Mean nearest-neighbour distance among crystals that contain tantalum

Out of 10 crystals that contain tantalum, which one has a mean nearest-neighbour distance of 2.7405 Å (within 0.0300 Å)? To find out, we calculated the mean nearest-neighbour distance for the candidates one after the other, using CHGNet 0.3.0 in the chgnet package.

For every candidate the mean atomic mass is already known, and we list it here.

```
candidate,mean atomic mass (u)
TaW2N3 (P-6m2),98.4
HfTi2TaO8 (Pmmm),48.6
Ta3S2 (Aem2),121.4
TaP (I4_1md),106.0
TaAl3 (I4/mmm),65.5
TaSbO4 (Cmmm),61.1
TaAlO4 (P2/c),45.3
TaNbO4 (P-42_1m),56.3
TaW3Mo2 (Cm),154.1
TiTa (Pmmn),114.4
```

For crystals that contain tantalum, a higher mean atomic mass usually goes along with a larger mean nearest-neighbour distance, based on earlier results. This helped us choose the next candidate.

First we calculated TaW2N3: 2.2100 Å. This is lower than we want, so we went to TaW3Mo2, whose mean atomic mass of 154.1 u is higher. We get 2.7264 Å. So this is the crystal we were looking for.